### Searching among crystals of space group P6_3/mmc for a given mean nearest-neighbour distance

We now seek, among 10 crystals of space group P6_3/mmc, a crystal with a mean nearest-neighbour distance of 2.8004 Å, allowing 0.0300 Å. The mean nearest-neighbour distance is obtained with PET-MAD-S 1.6 in UPET 0.3.1 for one candidate after another. For every candidate the mean atomic mass is already known, and the table below lists it.

```
candidate  mean atomic mass (u)
LuYO3                      62.4
Si                         28.1
HfBeSi                     71.9
Al5C3N                     20.5
ScP                        38.0
ScAl3C3                    23.1
Ti3SiC2                    32.6
Cr2AlC                     35.7
Ta2GaC                    110.9
Sc2Pb                      99.0
```

Within crystals of space group P6_3/mmc, earlier results show a higher mean atomic mass mostly paired with a larger mean nearest-neighbour distance, and this is what guides the choice here.

For Al5C3N, the first candidate, the calculation gives a mean nearest-neighbour distance of 1.9557 Å. This is too low, so the next candidate should have a higher mean atomic mass: Sc2Pb, with a mean atomic mass of 99.0 u. It gives 3.0038 Å. Since the value is too high, the next candidate is HfBeSi, with a lower mean atomic mass of 71.9 u. Its result is 2.3381 Å. Taken as a whole, the search leads to a plain conclusion. According to both the results and the rule that steered the search, a crystal meeting the target of 2.8004 Å would need a mean atomic mass between 71.9 u and 99.0 u. None of the remaining candidates has a mean atomic mass in that range, so no further run followed the three runs already made. Of the crystals computed, Sc2Pb came closest, with 3.0038 Å.